## Which of the crystals of space group P4/mmm that contain palladium has the wanted maximum zone-centre phonon frequency without LO shift

This search covers 13 crystals of space group P4/mmm that contain palladium. The target is a maximum zone-centre phonon frequency without LO shift of 214.98 cm⁻¹, within 5.00 cm⁻¹, and each candidate gets its own PET-OMat-S run in UPET. Earlier calculations provide the following values of mean nearest-neighbour distance for the candidates.

| candidate | mean nearest-neighbour distance (Å) |
|---|---|
| HgPd | 2.89 |
| FeCo2Pd | 2.59 |
| CoPd | 2.66 |
| Zr2ZnPd | 2.90 |
| In4CoPd | 2.71 |
| In4NiPd | 2.73 |
| Al4PdIr | 2.57 |
| EuPd2As2 | 2.71 |
| BaPd2P2 | 2.66 |
| Fe5Co2Ni2Pd | 2.48 |
| Ni9PdPt2 | 2.57 |
| Fe2Pd9Pt | 2.72 |
| ZrHfPd6 | 2.83 |

Earlier results show a trend for crystals of space group P4/mmm that contain palladium. A larger mean nearest-neighbour distance usually comes with a lower maximum zone-centre phonon frequency without LO shift. We choose candidates with this in mind.

We start with FeCo2Pd, which gives 245.83 cm⁻¹. Above target. BaPd2P2 has a larger mean nearest-neighbour distance, 2.66 Å, and gives 291.87 cm⁻¹. This breaks the rule of thumb: BaPd2P2 lands further from the target. The mean nearest-neighbour distance is only a rough guide. The search goes on. Since the result is too high, the next candidate has a larger mean nearest-neighbour distance: ZrHfPd6, at 2.83 Å, giving 204.64 cm⁻¹. This is too low, so we pick a crystal with a smaller mean nearest-neighbour distance: Fe2Pd9Pt, at 2.72 Å. It gives 211.41 cm⁻¹. This is the crystal we wanted. We stop here.